Search among 9 crystals that contain zinc for a minimum direct gap of 2.1 eV, tolerance 0.1 eV. Each candidate run separately with SCAN in VASP. Note on geometry. Relaxed earlier with PBE, a different method.

Candidates and their mean atomic mass, known in advance:

```
candidate    structure  mean atomic mass (u)
ZnCdO2             R3m                 52.45
Mg2Zn2CdO5         R3m                 37.18
Mg6ZnSnSe8        C2/m                 60.11
Zn2Cd3HgTe6       P3m1                119.51
Mg2Zn5CdO8         R3m                 38.49
Zn2P2O7           C2/m                 27.70
MgZnO2            P3m1                 30.42
Zn3AlInO6          R3m                 39.45
ZnSnN2          Pna2_1                 53.03
```

We pick using a trend seen before in crystals that contain zinc. Those with a higher mean atomic mass mostly have a smaller minimum direct gap. The trend is not assumed beyond crystals that contain zinc.

Started with Mg2Zn5CdO8. Got 0.6 eV.

Under target, so lower mean atomic mass next. Candidate Zn2P2O7, mean atomic mass 27.70 u. Result: 4.7 eV.

From the last two results, a straight line points to a mean atomic mass of about 34.54 u. Ran Mg2Zn2CdO5 (37.18 u): 1.0 eV.

Linear estimate: mean atomic mass near 34.36 u. Nearest remaining candidate is MgZnO2, at 30.42 u. Got 2.1 eV.

So this crystal meets the target of 2.1 eV. Search finished after four runs.